To find which of 14 crystals of space group Pm-3m that contain oxygen reaches an electron–phonon coupling constant of 0.934 to within 0.020, candidates were calculated in turn using PBEsol as implemented in the unnamed code.

Values of the Drude plasma energy from earlier calculations are available for all candidates and are given in the table.

| candidate | Drude plasma energy (eV) |
|---|---|
| La3ZrO | 4.150 |
| Ca3MgO | 3.588 |
| Y3InO | 3.914 |
| Y4O | 3.780 |
| Y3GaO | 4.060 |
| Sc3ZnO | 3.047 |
| La3ScO | 4.232 |
| Sc3AlO | 3.714 |
| La3InO | 3.933 |
| Sc3GaO | 3.686 |
| Zr4O | 4.844 |
| Y3MgO | 3.409 |
| La3GaO | 4.180 |
| La4O | 5.022 |

For crystals of space group Pm-3m that contain oxygen, earlier calculations indicate that the electron–phonon coupling constant is mostly larger where the Drude plasma energy is higher. The search made use of this. The initial candidate, Sc3AlO, has a calculated electron–phonon coupling constant of 0.334. The value being too low, the search turns to La4O, which has a higher Drude plasma energy (5.022 eV). Its calculated value is 0.946. This crystal is therefore the one that was sought, and the search ended there.